The target is a band gap of 2.60 eV for KTaO3 (cubic perovskite), within 0.01 eV. I varied the biaxial strain in the (001) plane and calculated each setting with r2SCAN in VASP. I can only run it at -2, -1, 0, +1 and +2 %.

At 0 %, the first result is 2.58 eV. That is too low. One run doesn't show which way to go, so I made a second one at -1 %. It gives 2.61 eV. That result meets the target within the tolerance. No further runs are needed.